Finding the share of Zr replaced by Hf at which Zr2Si2SeS (P4mm) reaches a chosen lattice parameter a

For Zr2Si2SeS (P4mm), the question is what share of Zr replaced by Hf gives a lattice parameter a of 3.522 Å, within 0.001 Å. Runs at different settings were calculated in GPAW 26.7.0 with PBEsol. No settings other than 0, 25, 50, 75 and 100 % can be used in the calculations.

At 75 %, the first calculation gives 3.527 Å. Because the result is too high and the direction is not yet known, a second run is made at 50 %. This gives 3.530 Å. Because the last step was in the wrong direction, 100 %, on the opposite side, is tried next. It gives 3.522 Å. With this value inside the tolerance, the search is finished.